Task: among 15 crystals that contain phosphorus, find one with a band gap of 2.7 eV, within 0.1 eV. Each candidate is calculated separately with r2SCAN in GPAW 26.7.0. Before these calculations, the structures had been relaxed with another method, PBE. The mean atomic mass of each candidate is already known and is listed below:

```
candidate           mean atomic mass (u)
LaPd2P2 (I4/mmm)                   82.74
AlGaInP3 (Cc)                      50.74
GaIn2P3 (Cc)                       65.38
Al2Ga3Sb2As2P (Cm)                 68.75
K2Mg2SbP (P3m1)                    46.59
In8Sb3As3P2 (P3m1)                 98.16
Al3As2P (P3m1)                     43.63
InPS4 (I-4)                        45.67
Al3AsPN (P3m1)                     33.47
GaIn3AsP3 (Cm)                     72.75
Ta2As3P (C2/m)                    102.94
TaNbAs3P (Cm)                      88.27
Al3GaAs3P (Cm)                     50.80
Hf4Ni3P8 (P-4m2)                   75.86
B6P (R-3m)                         13.69
```

To pick the next candidate, we use a trend seen in earlier results for crystals that contain phosphorus: a higher mean atomic mass mostly comes with a smaller band gap.

Starting with In8Sb3As3P2, the result is 0.0 eV. Too low. A lower mean atomic mass is needed, so Al3AsPN (33.47 u) is next, giving 0.0 eV. The result is too low, so the search moves to a lower mean atomic mass. For B6P, with 13.69 u, the value is 2.7 eV. Here the search ends, since this is the crystal we wanted.